The aim of this series is to determine at which pressure the volume per atom of MgGaAgPt (F-43m) reaches 16.25 Å³, within 0.05 Å³. Calculations with optB88-vdW in CP2K are used to answer this. Runs are possible at 0, 2, 4 and 8 GPa and at no other settings.

The initial run was made at 0 GPa and produced 16.85 Å³. The value obtained so far is too high. Since pressure lowers the volume per atom, the next run was made at 4 GPa, which gives 16.28 Å³. This lies within the tolerance of the target, and the search is concluded after two runs.